Using LDA in SIESTA 5.4.2, the strain along [11-20] under uniaxial stress was adjusted from run to run to bring the volume per atom of Zr3O (R-3c) to 17.18 Å³, within 0.01 Å³. The available settings are limited to 0, +0.75, +1.5 and +2.25 %.

Starting at 0 %, the value obtained is 17.10 Å³. It is known that stretching a crystal usually gives it more volume. As the value at this point was too low, +1.5 % was chosen next and returned 17.19 Å³. The value is accepted, being within the tolerance, and the search ends. By interpolation, the value of exactly 17.18 Å³ corresponds to roughly +1.333 %.